To find a crystal with a band gap of 3.3 eV (tolerance 0.1 eV) among 11 crystals of space group Fddd, we calculated candidates individually with PBEsol in GPAW 26.7.0. All calculations were performed on structures relaxed beforehand with PBE.

The mean atomic mass of each candidate is already known and listed below.

```
candidate,mean atomic mass (u)
YHO,35.30
InOF,49.94
In2Ir,140.62
Rb2Pd3Te4,111.18
TiSi2,34.68
AuHO,71.33
Na2TeO4,33.94
InHO,43.94
TaSi2,79.04
WSi2,80.00
Na2SO4,20.29
```

In earlier results for crystals of space group Fddd, those with a higher mean atomic mass were mostly found to have a smaller band gap, and the candidates were selected accordingly. With AuHO as the first candidate, the band gap is 0.0 eV. The result falls short of the target. Moving to a lower mean atomic mass, we calculated Na2SO4 (20.29 u) and obtained 4.9 eV. Assuming a linear relation between the last two points, the target corresponds to a mean atomic mass of roughly 36.96 u. Among the candidates left, YHO is closest at 35.30 u, and it yields 2.0 eV. From the last two results, a straight line meets the target at a mean atomic mass of roughly 28.57 u. Among those left, Na2TeO4 is nearest with 33.94 u, and its result is 2.2 eV. With the results in hand and the search rule applied, the wanted crystal is expected to have a mean atomic mass between 20.29 u and 33.94 u. Among the candidates not yet tried, none lies in that range, and the search therefore ends here. The closest value was found for Na2TeO4, namely 2.2 eV.